Finding a target Young's modulus within crystals of space group Cm that contain arsenic

Here I try to find, out of 13 crystals of space group Cm that contain arsenic, one whose Young's modulus is 68.25 GPa within 3.00 GPa. Each candidate is calculated separately with PET-OMat-S+D3(BJ) in UPET.

From earlier calculations, I already have the formation energy for every candidate:

| candidate | formation energy (eV/atom) |
|---|---|
| Ga2AsP | -0.343 |
| AlGa4AsP4 | -0.411 |
| GaIn4AsP4 | -0.210 |
| Al2In4As3P3 | -0.256 |
| Bi4AsTeSe3Br | -0.284 |
| Ga3SbAsP | -0.225 |
| AlGa4As5 | -0.314 |
| As4Se3S3 | -0.157 |
| AlGaIn4As3P3 | -0.231 |
| Bi4AsTe3SeBr | -0.243 |
| AlGa2As3 | -0.330 |
| GaIn5As6 | -0.181 |
| Al4GaSb4As | -0.121 |

Earlier results for crystals of space group Cm that contain arsenic show that those with a higher formation energy mostly have a lower Young's modulus. I used this to choose among the candidates.

1. Starting with AlGaIn4As3P3, I obtain a Young's modulus of 79.99 GPa.
2. To bring the value down, I pick GaIn5As6, with a higher formation energy (-0.181 eV/atom), and get 68.07 GPa.

With this result, the search is complete. This is the crystal I was after.